Calculations with PBEsol in VASP are used to locate the strain along [1-100] under uniaxial stress at which the density of YSc2In2N5 (R-3m) reaches 6.468 g/cm³ to within 0.007 g/cm³. Runs are limited to -2, -1, 0, +1 and +2 %, and no intermediate settings are available.

At 0 %, the starting point, the result is 6.436 g/cm³. So far the value is too low. It is known that stretching a crystal usually lowers its density. The search therefore moves to −2 %, which gives 6.500 g/cm³. From the last two runs, a linear estimate puts the target at roughly −1.0 %. The run at −1 %, the nearest available setting, gives 6.469 g/cm³. With this, the target of 6.468 g/cm³ is met within the tolerance, and the search stops here.